One candidate at a time, LDA calculations in Quantum ESPRESSO give the Young's modulus of 12 crystals that contain aluminium until one reaches 287.18 GPa, within 8.00 GPa.

Candidates and their volume per atom, from earlier calculations:

| candidate | structure | volume per atom (Å³) |
|---|---|---|
| Al2AsP | R-3m | 16.712 |
| Al2Ru | Fddd | 13.391 |
| Al2AsP | P-4m2 | 21.169 |
| Al5GaN6 | P31m | 10.395 |
| AlSb | wurtzite | 28.438 |
| Al4As3P | P-43m | 21.762 |
| Al2AsP | I-42d | 21.160 |
| AlBP2 | P-4m2 | 15.387 |
| Al4AsP3 | R3m | 20.600 |
| LiAlGe | half-Heusler | 16.993 |
| AlB2SbP2 | P3m1 | 16.261 |
| AlRu | CsCl type | 12.895 |

The choice rests on earlier results for crystals that contain aluminium. There, the Young's modulus is mostly lower where the volume per atom is larger.

AlB2SbP2 comes first, with a Young's modulus of 189.67 GPa. To bring the value up, the next candidate has a smaller volume per atom: Al5GaN6 (10.395 Å³). It returns 305.71 GPa. The last two points suggest, on a straight line, a volume per atom of about 11.332 Å³. With 12.895 Å³, AlRu is the closest remaining choice, giving 307.29 GPa. Against the tendency, AlRu landed further from the target. Clearly volume per atom alone does not decide. To bring the value down, the next candidate has a larger volume per atom: Al2Ru (13.391 Å³). It returns 286.41 GPa. That matches 287.18 GPa within the tolerance, so this is the crystal.